Using r2SCAN in VASP, the strain along [11-20] under uniaxial stress is varied until the uniaxial stress of AuSn (NiAs type) lies within 0.1 GPa of 0.3 GPa. Only the settings -2, -1, +1 and +2 % were available for the runs.

A first run is made at -1 % and gives -0.2 GPa. The value so far is too low. Since more stretching needs more tensile stress, the next setting is +2 %, which gives 0.7 GPa. The last two runs, joined by a straight line, point to about +0.7 %. The run is made at +1 %, the nearest available setting, with a result of 0.3 GPa. This is within the tolerance, and the search ends after three runs.

In the table below, the runs described so far are listed in the order in which they were carried out.

```
strain (%),uniaxial stress (GPa)
-1,-0.2
2,0.7
1,0.3
```